For V3Fe3Co2 (P-4m2), which biaxial strain in the (001) plane brings the mean nearest-neighbour distance to 2.4297 Å, give or take 0.0008 Å? We find out by running PBEsol in the unnamed plane-wave code. Keep in mind that the runs are limited to -0.5, 0, +0.5 and +1 %.

The first run, at 0 %, gives 2.4321 Å. The current value is too high. From physics, stretching a crystal usually moves its atoms apart, so the search moves on to -0.5 %. The result is 2.4281 Å. The target of 2.4297 Å lies between the results for -0.5 % and 0 %, but neither is within the tolerance. The closest is -0.5 %, with 2.4281 Å. A straight line between the two results would reach the target at about -0.30 %.